### Adjusting pressure to reach a given mean nearest-neighbour distance in MgCdS2 (P3m1)

The pressure that brings the mean nearest-neighbour distance of MgCdS2 (P3m1) to 2.44 Å ± 0.01 Å is sought, using LDA in the unnamed plane-wave code. Runs are possible only at 0, 2, 4 and 8 GPa.

A first calculation at 4 GPa yields 2.40 Å.

The current value is too low, and pressure usually brings the atoms closer together. The search therefore moves to 0 GPa. The result there is 2.44 Å.

The target is met within the tolerance, which ends the search.